The task is to find, among 12 crystals that contain lithium, one with a density of 2.1 g/cm³, within 0.1 g/cm³. Candidates are calculated one by one with PBE in CP2K.

For each candidate the mean atomic mass is available in advance:

```
candidate	structure	mean atomic mass (u)
Li4NiF7	F-43m	18
LiSbS2	P4/mmm	48
LiNbSe3	R-3c	67
Li3AuO	Pm-3m	47
LiMoO2	R-3m	34
KNaLi2Se2	P4mm	39
LiAlTe2	R-3m	72
LiIn2Ge	Heusler	77
Li2O3	C2/m	12
LiZr2PO6	P4/mmm	32
LiZr2BiO6	P4/mmm	49
LiPb2C4	Amm2	67
```

Among crystals that contain lithium, earlier results link the two properties. When the mean atomic mass is higher, the density is mostly higher. The choice follows this.

The search begins with LiIn2Ge, whose density is 5.6 g/cm³. The result is above the target. So the next pick is LiZr2PO6, with a lower mean atomic mass of 32 u. It gives 3.8 g/cm³. Since the result is too high, the next candidate has a lower mean atomic mass. This is Li2O3, with 12 u. Its result: 2.1 g/cm³. That is close enough to 2.1 g/cm³. This crystal is the answer.